## Selection by minimum optical phonon frequency among crystals that contain zinc

Which of 13 crystals that contain zinc has a minimum optical phonon frequency of 77.95 cm⁻¹, within 2.00 cm⁻¹? To answer this, the minimum optical phonon frequency is computed for each candidate in turn, with PET-MAD-S 1.6 in UPET. The bulk modulus of each candidate, known from earlier calculations, is listed in the following table.

```
candidate	bulk modulus (GPa)
Zn4Te3Se (I-42m)	49.7
Zn2Ge2SbAsP2 (P1)	66.4
ZnSiBi2 (P3m1)	42.0
CsZnF3 (cubic perovskite)	75.9
Zn3TeSeS (P3m1)	58.9
Zn3CdF8 (C2/m)	93.7
ZnHgS2 (P6_3mc)	62.8
Mg3Zn3SeS5 (P3m1)	63.4
Zn2Hg3Te4Se (Imm2)	43.5
ZnGaAuSe3 (Cm)	52.9
MgZn2SeS2 (I-4m2)	64.9
ZnAlInS4 (R3m)	80.5
ZnCdSe2 (P-4m2)	54.0
```

Previous results for crystals that contain zinc show bulk modulus and minimum optical phonon frequency rising together in most cases, those with a higher bulk modulus having a higher minimum optical phonon frequency. This was used to direct the search.

Zn2Hg3Te4Se is calculated first and gives 23.07 cm⁻¹.

To raise the result, a candidate with a higher bulk modulus is selected: CsZnF3 (75.9 GPa), giving 117.96 cm⁻¹.

A linear estimate from the last two results places the target near a bulk modulus of 62.2 GPa. The closest remaining candidate is ZnHgS2 (62.8 GPa), which gives 20.77 cm⁻¹.

By a straight line through the last two points, the target corresponds to a bulk modulus of about 70.5 GPa. Zn2Ge2SbAsP2, with 66.4 GPa, is the closest of the remaining crystals and gives 77.11 cm⁻¹.

As the result lies within the tolerance, the search ended with this crystal.